For Si4SnC5 (P3m1), we look for the biaxial strain in the (0001) plane that brings the band gap to 0.647 eV, allowing a tolerance of 0.020 eV. Each run is a PBE calculation in GPAW. Before these calculations, the structures were relaxed with a different method, PBEsol. The settings open to us are limited to -0.8, 0, +0.8 and +1.6 %, so only these can be considered.

At 0 %, the first calculation yields 0.601 eV.
This is too low, and a single run does not tell us which way to go, so we make a second run at +1.6 %. It gives 0.758 eV.
A linear estimate from the last two runs points to about +0.47 %. The nearest setting we can use is +0.8 %, and it gives 0.683 eV.
No available setting meets the target of 0.647 eV. It lies between the results for the neighbouring settings 0 % and +0.8 %, yet both miss it by more than the tolerance. The best we can offer is +0.8 %, which gives 0.683 eV, and a linear interpolation puts the target at roughly +0.45 %.